At which share of As replaced by Sb does the density of In4As3P (P-43m) reach 5.255 g/cm³, within 0.005 g/cm³? Calculations with PBE in VASP answer this. Calculations can be done at 0, 33.3, 66.7 and 100 % and at no other setting.

At 0 %, the first run gives 5.147 g/cm³. A value that is too low at the outermost setting leaves a single direction open. The search therefore continues with 33.3 % and obtains 5.193 g/cm³. A linear estimate from the last two runs puts the target at about 78 %. The nearest available setting, 66.7 %, gives 5.228 g/cm³. The last two runs, joined by a straight line, point to about 92 %. At 100 %, the nearest setting available, the result is 5.254 g/cm³. This is within the tolerance, and the search ends.